HfPtSi (half-Heusler): determination of the biaxial strain in the (111) plane that yields a specified strain normal to the plane

For HfPtSi (half-Heusler), the biaxial strain in the (111) plane was sought at which the strain normal to the plane equals −1.228 % to within 0.100 %, using SIESTA with vdW-DF-cx. The runs are restricted to the settings -1.5, -0.75, +0.75 and +1.5 %.

The first setting tested was +0.75 %, giving −0.626 %. It is known that a crystal that is stretched in a plane usually gets thinner across it. Because the current value is too high, +1.5 % was chosen next, and it yielded −1.245 %. This lies within the tolerance, and the search was completed. An exact value of −1.228 % would be expected at approximately +1.479 %, by interpolation between the runs.